### Tuning the density of SiO2 (P3_121) by varying the biaxial strain in the (0001) plane

Search over biaxial strain in the (0001) plane for SiO2 (P3_121), target density 2.634 g/cm³ within 0.008 g/cm³, using r2SCAN in the unnamed plane-wave code. The settings are limited to 0, +1.2, +2.4 and +3.6 %.

First run at +3.6 %: 2.472 g/cm³. Because stretching a crystal usually lowers its density and the current value is too low, +1.2 % is tried next. It gives 2.580 g/cm³. By a linear estimate the target lies at about 0.0 %. Next run at 0 %, the nearest setting: 2.637 g/cm³. The target of 2.634 g/cm³ is met within tolerance, so the search stops here.